Goal: a lattice parameter a of 3.1145 Å (within 0.0020 Å) for NaTaN2 (R-3m), reached by changing the pressure. Calculations were done with MACE-MPA-0 in MACE 0.3.16. Runs were only possible at 0, 2.5, 5, 7.5 and 10 GPa.

A first run was made at 0 GPa and gave 3.1515 Å. Because pressure usually shortens the lattice parameters and the last result was too high, the next setting followed directly: 5 GPa. Its run gave 3.1258 Å. The last two runs, joined by a straight line, pointed to about 7.2 GPa. The next run was at 7.5 GPa, the nearest available setting, and gave 3.1143 Å. The value was within the tolerance, so we stopped after three runs.